For LaSc2AlO6 (R3), the pressure is adjusted until the calculated change in volume per atom lies within 0.20 % of -1.98 %. All runs use PBE in VASP 6.6.1. Calculations are available only at the following settings: 3, 6, 9 and 12 GPa.

At 9 GPa the calculation yields -5.13 %. Since the result lies below the target and one run fixes no direction, a further run is made at 3 GPa. It yields -1.87 %. With this result the target of -1.98 % is reached within the tolerance, and the search stops. Exact -1.98 %: about 3.20 GPa, by interpolation between runs.